## A target longitudinal speed of sound in crystals of space group Pm

Here's the question. We have 12 crystals of space group Pm. Which one has a longitudinal speed of sound of 4.1 km/s, within 0.1 km/s? We calculate the longitudinal speed of sound with MACE-MPA-0 in MACE, one candidate at a time. Earlier calculations gave the volume per atom for every candidate. The table lists them.

\begin{tabular}{lr}
\hline
candidate & volume per atom (Å³) \\
\hline
Cd8Te3Se2S3 & 30.9 \\
ZrNi3Si3Ge & 14.3 \\
MgZnCd2S3O & 22.0 \\
Si3Ge2PbN8 & 12.3 \\
Al2Co3Ni2Cu3 & 11.9 \\
TaW5Mo2 & 16.2 \\
YScInN3 & 13.1 \\
In4Te2SeS & 31.3 \\
ZrHf3Si2C2 & 14.3 \\
Mn2FeCo2Ni7 & 11.3 \\
TiTaWN3 & 10.2 \\
Ni2Ru2Si3Ge & 13.4 \\
\hline
\end{tabular}

Earlier results for crystals of space group Pm show a pattern. Those with a larger volume per atom mostly have a lower longitudinal speed of sound. We use that to pick the next candidate.

Let's begin with In4Te2SeS. We get 2.3 km/s. That's below the target. We go for a smaller volume per atom: MgZnCd2S3O, with 22.0 Å³. Result: 4.2 km/s. That matches 4.1 km/s. This is the one. It took two runs.